### Share of Ga replaced by Al and the density of Ga5In3As8 (Amm2)

We search for the share of Ga replaced by Al that brings the density of Ga5In3As8 (Amm2) to 4.70 g/cm³ within 0.05 g/cm³, using PET-OMAD-S in UPET. The available runs cover 0, 20, 60, 80 and 100 % and no settings in between.

The search begins at 60 %, which gives 4.89 g/cm³. That lies above the target. One run cannot show which way to move, so the next run goes to 100 % and gives 4.52 g/cm³.

The linear estimate from the last two runs puts the target near 81 %. We run the closest setting, 80 %, and get 4.71 g/cm³. That meets the target of 4.70 g/cm³ within the tolerance, and the search stops.